### Tuning the mean nearest-neighbour distance of Si3GeSn2N8 (Pm) by share of Si replaced by C

This section determines the share of Si replaced by C at which the mean nearest-neighbour distance of Si3GeSn2N8 (Pm) reaches 1.803 Å, within 0.010 Å, using PBE calculations in Quantum ESPRESSO 7.5. Runs can be carried out at 0, 33.3, 66.7 and 100 %, and at no other setting.

The first run, at 33.3 %, gives 1.723 Å.

This value is too low, and a single run does not show which direction to take, so a second run is made at 0 %. It gives 1.800 Å. The target of 1.803 Å is thereby met within the tolerance, and the search ends after two runs.